This entry records a search among 12 crystals of space group R-3m for a density of 16.2 g/cm³, within 0.3 g/cm³. I run PBEsol in the unnamed code for one candidate at a time. For each candidate the table gives the known mean atomic mass.

\begin{tabular}{lr}
\hline
candidate & mean atomic mass (u) \\
\hline
P & 30.97 \\
TlGaO2 & 76.53 \\
CuPt & 129.31 \\
GaP & 50.35 \\
TiS & 39.96 \\
NaYS2 & 44.00 \\
Be & 9.01 \\
Na & 22.99 \\
Rb & 85.47 \\
Nb2BiN & 102.20 \\
ZnCu & 64.46 \\
KBr & 59.50 \\
\hline
\end{tabular}

I rely on a trend seen in earlier results for crystals of space group R-3m: those with a higher mean atomic mass mostly have a higher density.

My first calculation is for NaYS2. The result is 3.3 g/cm³.

Too low, so I move to a higher mean atomic mass and pick CuPt (129.31 u). The result is 16.0 g/cm³.

That matches the target of 16.2 g/cm³, so the search ends here after two runs.